I search 15 crystals of space group Pm for a volume per atom of 22.85 Å³, allowing 0.70 Å³. One candidate at a time, I compute the volume per atom with rVV10 in the unnamed plane-wave code. The mean atomic mass of each candidate is already known and listed below.

```
candidate,mean atomic mass (u)
Ge4TeSe2S,76
ZrTiSe5S,71
Mo3SnTe8,119
WMoO6,47
NbW2CN2,83
Ge2SnPbSe4,98
WMo3S12,54
NbWSe2S2,83
Zr4Te3Se4S,91
Sn2Pb6Te3Se5,141
MoSnSeS3,65
Sn4Te3Se4S,100
Cd3SnTe2Se2,109
Re2W2Se7S,110
Bi3SbSe4S2,113
```

I choose using a trend from earlier results for crystals of space group Pm: where the mean atomic mass is higher, the volume per atom is mostly larger as well. I start with Sn4Te3Se4S, whose volume per atom comes out as 30.36 Å³. Too high. I move to a lower mean atomic mass and choose MoSnSeS3 (65 u), which gives 22.56 Å³. This is the crystal I was looking for, found after two runs.